**Selection from crystals that contain oxygen by density**

The aim is to identify, among 11 crystals that contain oxygen, one with a density of 4.72 g/cm³ (within 0.10 g/cm³), calculating candidates one after another with MACE-MPA-0 in MACE 0.3.16.

The mean atomic mass is already known for every candidate and is listed below.

| candidate | structure | mean atomic mass (u) |
|---|---|---|
| EuTiSO2 | P4/mmm | 53 |
| KLaSn2O6 | I-42m | 51 |
| LiGaO2 | P6_3/mmc | 27 |
| NaClO4 | P4_2/nmc | 20 |
| Ba2ZnHgO4 | P2 | 76 |
| NaCaHfNbO6 | F-43m | 43 |
| TlCuO2 | P-4m2 | 75 |
| KSrZrNbO6 | P4/nmm | 41 |
| Zr3Si4SnS2O14 | Pm | 33 |
| La2YTi3O9 | P-3m1 | 44 |
| BaCeO3 | Pnma | 65 |

The choice of candidates was guided by earlier results for crystals that contain oxygen, in which those with a higher mean atomic mass mostly show a higher density.

1. First in line is La2YTi3O9, yielding 5.92 g/cm³.
2. The value lies above the target. The search therefore moves to Zr3Si4SnS2O14, whose mean atomic mass of 33 u is lower, and obtains 4.24 g/cm³.
3. The linear estimate based on the last two results is a mean atomic mass of about 36 u. Of the candidates not yet calculated, KSrZrNbO6 (41 u) lies nearest and yields 4.78 g/cm³.

The search thus ends with this crystal, which meets the target within the tolerance.